The question is which biaxial strain in the (001) plane brings the volume per atom of Al4N3F3 (C2) to 9.91 Å³, within 0.03 Å³. Calculations with r2SCAN in VASP answer it. The available settings are -2, -1, 0, +1 and +2 %. No others can be run.

Starting at 0 % yields 9.63 Å³. So far the result is too low. Since stretching a crystal usually gives it more volume, the next setting is +2 %. It gave 9.92 Å³. The result lies within the tolerance. No further runs are needed.